### ScBO3 (R-3c): volume per atom as controlled by biaxial strain in the (11-20) plane

The question addressed here is what biaxial strain in the (11-20) plane gives ScBO3 (R-3c) a volume per atom of 10.43 Å³, to within 0.03 Å³. Each step is a calculation with PBE, carried out in VASP. The available settings are limited to -2, -1, 0, +1 and +2 %.

Run 1 is at 0 % and gives 10.29 Å³.

The current value is too low, and stretching a crystal usually gives it more volume. The search therefore continued with +1 %, which produced 10.43 Å³.

The value is accepted, being within the tolerance, and the search ends.